**Setting the maximum zone-centre phonon frequency without LO shift of ZnIn2SnO6 (R3) by adjusting the strain along [0001] under uniaxial stress**

To find the strain along [0001] under uniaxial stress at which the maximum zone-centre phonon frequency without LO shift of ZnIn2SnO6 (R3) comes to 609.48 cm⁻¹ (within 0.70 cm⁻¹), I ran PBEsol calculations in the unnamed plane-wave code. The available runs are at -2.4, -1.2, 0, +1.2 and +2.4 %, and computing at any other setting was not possible.

Starting at -1.2 %, the result is 612.73 cm⁻¹. That is too high, and one run doesn't show which way to go, so the second run is at -2.4 %. It gives 616.24 cm⁻¹.

From a linear estimate through the last two runs, the target should be near -0.1 %. The closest available setting, 0 %, gives 609.19 cm⁻¹. That meets the target: 0 % gives 609.19 cm⁻¹, after three runs.